# Finding a crystal with a given formation energy among crystals that contain ruthenium

Which of 8 crystals that contain ruthenium has a formation energy of -0.35 eV/atom, within 0.07 eV/atom? The formation energy is calculated for one candidate at a time, with SevenNet-0 in SevenNet 0.13.0. The candidates and their known mean atomic mass are listed here.

```
candidate   structure  mean atomic mass (u)
PtRhRu2          P3m1                125.03
IrRu3            R-3m                123.86
SrCaRu2O6        Amm2                 42.58
TiRu3O8          Immm                 39.92
Al6CoCu4Ru       P2/m                 48.01
Ni2PtRuSi4         Pm                 65.73
TiNb3Ru4       P4/mmm                 91.36
Ca2RuSnO6        I4/m                 39.59
```

Earlier results for crystals that contain ruthenium help here. In these, the formation energy is mostly higher when the mean atomic mass is higher.

The calculation for PtRhRu2 comes first. It gives a formation energy of 0.06 eV/atom. This is too high, so we need a lower mean atomic mass. TiNb3Ru4 has 91.36 u. Its result is -0.36 eV/atom. This is the crystal we were looking for.